### Choosing among crystals of four elements to match a set minimum direct gap

This page records a search among 12 crystals of four elements for a minimum direct gap of 2.015 eV, with a tolerance of 0.070 eV. Each candidate is calculated in turn with PBEsol in Quantum ESPRESSO.

We already have the mean nearest-neighbour distances of all the candidates from earlier work:

| candidate | mean nearest-neighbour distance (Å) |
|---|---|
| GaInBP3 (P3m1) | 2.19 |
| AlGa2AsP2 (Cm) | 2.37 |
| Mg2CdHgTe4 (Cm) | 2.79 |
| Ba2TlPCl2 (P-6m2) | 3.17 |
| RbLaSn2O6 (I-42m) | 2.18 |
| Al2In2AsP3 (P3m1) | 2.45 |
| HfTiSi2O8 (Immm) | 1.84 |
| AlGa4InP6 (P3m1) | 2.37 |
| LiNb2AgO6 (R32) | 2.02 |
| SrTi2PbO6 (I4mm) | 2.03 |
| ZrHfPb2O6 (P4/mmm) | 2.23 |
| Mg4ZrTiO8 (C2/m) | 1.99 |

For crystals of four elements, previous results suggest that the minimum direct gap is usually smaller when the mean nearest-neighbour distance is larger. This steers the search.

The first candidate is Al2In2AsP3, and its minimum direct gap comes out as 1.296 eV. Since the value is too low, a crystal with a smaller mean nearest-neighbour distance comes next. That is SrTi2PbO6, at 2.03 Å, and it yields 2.056 eV. This is the crystal in question, found after two runs.